I was looking for one among 13 crystals of space group P4mm with a formation energy of −0.58 eV/atom, to within 0.10 eV/atom. Each candidate was calculated in turn in GPAW using r2SCAN. The mean nearest-neighbour distance of each candidate was already known from earlier calculations:

| candidate | mean nearest-neighbour distance (Å) |
|---|---|
| CaHfPb2O6 | 2.1474 |
| Cu2Ag2TeSe | 2.6873 |
| TiAlRhRu | 2.6132 |
| GaAgTeSe | 2.8574 |
| Ba2TiSnS6 | 2.5260 |
| BaTiO3 | 2.0907 |
| CaTiO3 | 1.9857 |
| Ru4BiP | 2.3893 |
| Sr2ZrTiO6 | 2.0920 |
| YSc2InN4 | 2.2378 |
| TaAlRhRu | 2.6239 |
| Ca2LaGeP | 2.8059 |
| Ca2LaSiP | 2.7985 |

In earlier results for crystals of space group P4mm, the formation energy was mostly higher when the mean nearest-neighbour distance was larger, which I used to pick the next candidate. The first candidate was Ba2TiSnS6, and its formation energy came out as −1.53 eV/atom. Too low, so I moved to a larger mean nearest-neighbour distance and tried Ca2LaSiP, whose mean nearest-neighbour distance is 2.7985 Å. The result was −0.51 eV/atom. Since that was close enough to −0.58 eV/atom, this crystal was the one sought.